Calculations with UPET at the PET-OMat-S level were carried out candidate by candidate to find which of 10 crystals of space group R-3 has a shear modulus of 62.86 GPa within 2.00 GPa.

Table entries below give the volume per atom of each candidate as known from earlier calculations.

```
candidate	volume per atom (Å³)
Na2WSnO6	12.2
PdPtF6	13.9
MnPtF6	14.4
Cu2WSnO6	11.4
FeNiC2O6	9.8
ZnSnO3	11.9
ZnSiO3	9.3
ZnGeO3	10.3
HfPdO3	12.8
ScGaB2O6	9.6
```

For crystals of space group R-3, earlier results indicate that the shear modulus is mostly lower where the volume per atom is larger. We use this to guide the choice.

We began with HfPdO3, whose shear modulus comes out as 46.65 GPa.

With the result below the target, we turned to Cu2WSnO6, whose volume per atom of 11.4 Å³ is smaller, and found 79.01 GPa.

A linear estimate from the last two results places the target near a volume per atom of 12.1 Å³. The closest remaining candidate is Na2WSnO6, with 12.2 Å³. It gives 63.59 GPa.

This crystal is therefore the one that was looked for, and the search ends after three runs.